Tuning the mean nearest-neighbour distance of MnGa4 (Im-3m) by shear strain between [110] and [001]

Looking for the shear strain between [110] and [001] that gives MnGa4 (Im-3m) a mean nearest-neighbour distance of 2.408 Å (within 0.001 Å). Using HSE06 in the unnamed plane-wave code. Settings are limited to 0, +1.5, +3 and +4.5 %. Other values cannot be run.

Initial setting 0 %. Got 2.418 Å. The value from the first run was too high. That run was already at an end of the available settings. So the search moves to the one side left. Next is +3 %, with 2.412 Å. From a straight line through the last two results: about +5.0 %. Nearest setting, +4.5 %, gives 2.408 Å. This meets the target of 2.408 Å. Done after three runs.